Runs with PBE in VASP are used to find the share of Sn replaced by Si at which KSn3P3 (Pnma) reaches a density of 2.713 g/cm³. A deviation of up to 0.090 g/cm³ is accepted. The settings available for runs are 0, 33.3, 58.3, 75 and 100 %, and no others.

A run at 0 % comes first. It gives 3.932 g/cm³. The first run sat at the edge of the available settings. Its value came out too high. All remaining candidates lie on one side, and 33.3 % is next. It yields 3.449 g/cm³.

A straight line through the two latest points suggests 84 %. Running at 75 %, as close as the settings allow, gives 2.688 g/cm³. This is close enough to the target of 2.713 g/cm³. The search is complete.